Goal: find the biaxial strain in the (001) plane at which TiNbSiGe (Pmm2) has a mean nearest-neighbour distance of 2.574 Å, within 0.004 Å. We use PBE calculations in CP2K. Values are available at -2, -1, 0, +1 and +2 %. Other settings have no entries.

The search begins at -1 %, with a result of 2.597 Å.

Because stretching a crystal usually moves its atoms apart, a value that is too high calls for a move to -2 %. The run with -2 % gives 2.575 Å.

The target is met at -2 %, with 2.575 Å, after two runs.